For ZrTi2Pb3O9 (Pm), the biaxial strain in the (001) plane giving a volume per atom of 14.29 Å³ within 0.04 Å³ is sought through MACE-MPA-0+D3(BJ) calculations in MACE. The accessible settings are limited to 0, +1.2, +2.4 and +3.6 %.

At 0 %, the initial calculation yields 13.59 Å³.

Because stretching a crystal usually gives it more volume, a result that is too low points to +1.2 % as the next setting. This run gives 13.80 Å³.

From a straight line through the two latest results, the target lies near +4.0 %. We use +3.6 %, the closest setting, and obtain 14.30 Å³.

This value is within the tolerance, and the search stops here after three runs.

In order of execution, the calculations discussed above are as follows.

| strain (%) | volume per atom (Å³) |
|---|---|
| 0 | 13.59 |
| 1.2 | 13.80 |
| 3.6 | 14.30 |